Consider 9 crystals that contain antimony. Using PBE0@PBE in GPAW 26.7.0, we calculate the band gap candidate by candidate until one reaches 1.83 eV within 0.09 eV. The calculations were done on structures relaxed beforehand with a separate method, r2SCAN.

We begin with the mean atomic mass, already known for each candidate and collected in the table.

```
candidate       structure  mean atomic mass (u)
TlSbO3                R-3                 74.83
K2NaSbS4            I-42m                 43.90
Al2GaInSbAs3           Cm                 73.13
AlSb          zinc blende                 74.37
Al2Ga3Sb4As            Cm                 82.51
Al2In3Sb5            Imm2                100.72
Al2Ga3Sb5            Imm2                 87.19
Al3GaSb4               Cc                 79.71
Ca8Bi3SbO2           Amm2                 78.67
```

For crystals that contain antimony, earlier results indicate that mean atomic mass and band gap mostly run against each other. A higher mean atomic mass tends to mean a smaller value of band gap, and we let this steer the search.

First we calculate Al3GaSb4 and obtain a band gap of 1.97 eV. Since the result is too high, we choose Al2Ga3Sb4As, whose mean atomic mass of 82.51 u is higher. The calculation gives 1.85 eV. This is the crystal we were looking for, and it took two runs to find it.